Which pressure brings the density of Al3NiW (I4mm) to 8.11 g/cm³ within 0.02 g/cm³? Runs with rev-vdW-DF2 in VASP 6.6.1 answer this. The available settings are 0, 2.5, 5, 7.5 and 10 GPa. No other settings can be run.

At 5 GPa, the first run gives 7.88 g/cm³.

The value so far is too low. Since pressure raises the density, the next setting is 7.5 GPa. It gives 7.99 g/cm³.

The linear estimate is about 10.2 GPa. We use 10 GPa, the nearest setting, and obtain 8.10 g/cm³.

The result meets the tolerance. We stop here.